Which of 9 crystals of space group Immm that contain carbon has a mean nearest-neighbour distance of 2.2321 Å, within 0.0040 Å? We calculate the mean nearest-neighbour distance one candidate at a time with PBE in GPAW 26.7.0. The table below gives the known mean atomic mass of every candidate.

| candidate | mean atomic mass (u) |
|---|---|
| Ta3NbSiC3 | 87.5 |
| ZrTi2C3 | 37.2 |
| TaNb2CN2 | 67.8 |
| Sc3CoC4 | 30.2 |
| Ta2NbV2C5 | 61.7 |
| ZrHf2C3 | 80.7 |
| Hf2TaC3 | 95.7 |
| Nb2WCN2 | 68.3 |
| HfNb2C3 | 66.7 |

Among crystals of space group Immm that contain carbon, a higher mean atomic mass has mostly gone with a larger mean nearest-neighbour distance in earlier results. We use this to pick candidates.

We start with Ta2NbV2C5, which gives 2.1690 Å. The result is below the target. Next is Nb2WCN2, with a higher mean atomic mass of 68.3 u, giving 2.1717 Å. The value is too low, and ZrHf2C3, having a higher mean atomic mass of 80.7 u, is therefore examined. It gives 2.3314 Å. The search ends without a hit. Going by the results so far and the rule we followed, the mean atomic mass of the wanted crystal should lie between 68.3 u and 80.7 u. None of the untried candidates meets this. For reference, the nearest result was 2.1717 Å, for Nb2WCN2.